Search over 13 crystals that contain zirconium for a formation energy of -1.42 eV/atom within 0.10 eV/atom. Method: PBE in VASP, one candidate per run. From earlier calculations, the candidates have the following mean nearest-neighbour distances.

| candidate | mean nearest-neighbour distance (Å) |
|---|---|
| Zr2NiPtSn2 (R3m) | 2.6818 |
| BaCaZrHfO6 (Pmmm) | 2.2491 |
| CaZr2SnS6 (P4/mmm) | 2.6947 |
| ZrTiSi2Ge2 (F222) | 2.6547 |
| SrCaZr2O6 (P4/mmm) | 2.2442 |
| ZrRuP (P-62m) | 2.5513 |
| ZrTeO4F2 (Pmmm) | 1.9562 |
| Ba4ZrSn3O12 (Im-3m) | 2.2704 |
| Zr3Ti4VSi8 (Pmm2) | 2.6080 |
| ZrHf2SiO8 (Cm) | 1.8954 |
| ZrHf5N4 (Pm) | 2.2704 |
| ZrNb2 (I4/mmm) | 2.8781 |
| ZrMo2N3 (P6_3/mmc) | 2.1685 |

Guide: for crystals that contain zirconium, earlier results show a higher formation energy mostly where the mean nearest-neighbour distance is larger. Start with Zr3Ti4VSi8: -0.47 eV/atom. Above the target, so a smaller mean nearest-neighbour distance is needed: ZrHf5N4, at 2.2704 Å, gives -1.47 eV/atom. So this crystal is the one sought.